The aim is to locate the pressure for which Ni7PtSi8 (Cm) has a lattice parameter b of 6.721 Å, accurate to 0.004 Å, and CP2K 2026.2 calculations at the rev-vdW-DF2 level serve this purpose. It should be kept in mind that the available settings are limited to 0, 2.5, 5 and 7.5 GPa.

The opening run is made at 5 GPa and returns 6.690 Å. The result so far was too low, and since pressure usually shortens the lattice parameters, the next run used 2.5 GPa, which gave 6.719 Å. Since this meets the target of 6.721 Å within the tolerance, the search ended here, having required two runs in all.